Among 15 crystals that contain tin, the one with a Fermi velocity of 1.651 ×10⁵ m/s, within 0.300 ×10⁵ m/s, was sought. The Fermi velocity was calculated for one candidate at a time at the OFR2 level with VASP. Earlier calculations provide the volume per atom for every candidate. These values are given below.

| candidate | structure | volume per atom (Å³) |
|---|---|---|
| Fe3Sn | Cu3Au type | 13.355 |
| ScPd2Sn | Heusler | 17.213 |
| AuSn | NiAs type | 22.571 |
| MnPt2Sn | Heusler | 16.198 |
| Ni3Sn | Cu3Au type | 12.447 |
| MnPd2Sn | Heusler | 15.928 |
| MnAg2Sn | Heusler | 17.893 |
| AuSn | R-3m | 22.385 |
| InCuSn | half-Heusler | 20.942 |
| V2Sn | I4/mmm | 15.461 |
| InAuSn | half-Heusler | 23.897 |
| MnCo2Sn | Heusler | 12.890 |
| InNiSn | half-Heusler | 19.269 |
| LuPd2Sn | Heusler | 18.194 |
| Cu3Sn | I4/mmm | 13.819 |

The choice of the next candidate was based on earlier results for crystals that contain tin, according to which a larger volume per atom is mostly accompanied by a higher Fermi velocity.

1. A value of 10.712 ×10⁵ m/s was obtained for the first candidate, InAuSn.
2. This result is too high, so a crystal with a smaller volume per atom was chosen next: Fe3Sn, whose volume per atom is 13.355 Å³. It gave 3.464 ×10⁵ m/s.
3. As the value was too high, Ni3Sn was taken next because of its smaller volume per atom of 12.447 Å³. A value of 1.477 ×10⁵ m/s was obtained.

This crystal matches the target of 1.651 ×10⁵ m/s within the tolerance and was accordingly taken as the result of the search.